The biaxial strain in the (001) plane at which SrTe (rock salt) reaches a target minimum direct gap

This section searches for the biaxial strain in the (001) plane that brings the minimum direct gap of SrTe (rock salt) to 2.141 eV, within 0.007 eV. All runs use LDA in VASP 6.6.1. Only the settings -1.6, -0.8, 0, +0.8 and +1.6 % are open to us for calculations.

The search starts at +0.8 %, where the result is 2.217 eV. We are above the target but cannot yet tell which way to go, so we run at 0 % as well. This gives 2.199 eV.

Since the last step brings us closer without reaching the target, we go on to -1.6 %, which gives 2.088 eV. Drawing a straight line through the last two results, we place the target at about -0.84 %. At -0.8 %, the nearest setting we can use, the result is 2.145 eV. This lies within the tolerance of the target, so the search ends after four runs.

The following table summarises each run of this search in the order it takes place.

| strain (%) | minimum direct gap (eV) |
|---|---|
| 0.8 | 2.217 |
| 0 | 2.199 |
| -1.6 | 2.088 |
| -0.8 | 2.145 |